Goal: the share of Zr replaced by Hf where ZrC (rock salt)'s maximum zone-centre vibration frequency comes to 544.56 cm⁻¹, within 0.20 cm⁻¹. Calculations are done with PET-OMAD-S in UPET 0.3.1. The choice of setting is limited to 0, 25, 50, 75 and 100 %.

We begin at 100 % and get 562.12 cm⁻¹. The first run sat at an end of the range. Its value was too high. So only the settings on one side are left. We try 75 % next and get 554.04 cm⁻¹. A straight line through the last two runs reaches the target at about 46 %. The nearest available setting is 50 %. It gives 547.70 cm⁻¹.

The value moved toward the target but did not reach it. A run further on, at 25 %, gives 545.01 cm⁻¹. The last step helped, but more is needed. So the next run is at 0 %. It gives 544.47 cm⁻¹. This meets the target 544.56 cm⁻¹. No further runs are needed.